Goal: the biaxial strain in the (0001) plane that brings the density of MgGeN2 (R3m) to 4.33 g/cm³, within 0.01 g/cm³. Each run is a calculation with PBEsol in Quantum ESPRESSO 7.5. The setup allows runs at -1.5, -0.75, 0, +0.75 and +1.5 %, with no settings in between or beyond these.

The first run, at +0.75 %, gives 4.28 g/cm³. The value so far is too low. Since stretching a crystal usually lowers its density, the next run moves to -0.75 %, which gives 4.39 g/cm³.

The straight line through the two latest points crosses the target at roughly +0.07 %. At 0 %, the nearest setting, the value is 4.33 g/cm³. This meets the target of 4.33 g/cm³ within the tolerance, which ends the search.